Screening of crystals of space group R-3m for a given maximum zone-centre phonon frequency without LO shift

This section searches 15 crystals of space group R-3m for a maximum zone-centre phonon frequency without LO shift of 538.5 cm⁻¹ ± 20.0 cm⁻¹. Calculations use SevenNet-0 in SevenNet, one candidate at a time.

Table: volume per atom per candidate, from earlier calculations.

```
candidate   volume per atom (Å³)
Ti3Nb2N5                  10.166
TiNb2C                    15.058
AlInCu2O4                 12.156
LiBiO2                    13.689
Hf8C5                     15.262
YbPbTe2                   33.820
Al4Ni2RhRu                12.856
CuAsTe2                   23.443
NiRuSi4                   14.306
CoIrRu2Si8                14.521
EuPbTe2                   35.658
NaLiBi2F12                18.675
RbLuSe2                   30.044
NaAg4P2                   19.361
ZnPbSe2                   24.305
```

Earlier results for crystals of space group R-3m show that those with a larger volume per atom mostly have a lower maximum zone-centre phonon frequency without LO shift. This guides the choice of candidates.

The first candidate is EuPbTe2. Its maximum zone-centre phonon frequency without LO shift is 108.2 cm⁻¹. Since the value is below the target, NaLiBi2F12 is chosen for its smaller volume per atom (18.675 Å³). Result: 552.1 cm⁻¹. This crystal is the one that was looked for.